What biaxial strain in the (100) plane brings the density of HfTiPb2O6 (I4mm) to 9.538 g/cm³? We accept anything within 0.020 g/cm³ and find it with PET-OMAD-S+D3(BJ) calculations in UPET 0.3.1. The list of possible settings is short: -2, -1, 0, +1 and +2 %. Nothing outside that list can be run.

A first run at +2 % gives 9.308 g/cm³.

The value so far is too low. We know that stretching a crystal usually lowers its density, so the next setting should be on the side this points to. That is 0 %, and it gives 9.539 g/cm³.

That falls within the tolerance, so we are done.

Between the runs, we can interpolate: exactly 9.538 g/cm³ would come at about +0.01 %.